The question was at which share of Se replaced by Te the density of Zn5Se2S3 (C2) would reach 4.982 g/cm³, within 0.020 g/cm³, and we answered it with PET-OMat-S+D3(BJ) calculations in UPET. Only the settings 0, 25, 50, 75 and 100 % are admissible for the calculations.

We opened with a run at 0 %. It returned 4.666 g/cm³. That first run, at the outermost setting, gave a value that was too low. Nothing lay past it, so we went the other way to 25 %, and the result was 4.752 g/cm³. Going by a straight line through the two latest results, the target sat at roughly 92 %. The closest setting on offer was 100 %, which came out at 4.983 g/cm³. This result was close enough to the target of 4.982 g/cm³, and the search ended after three runs.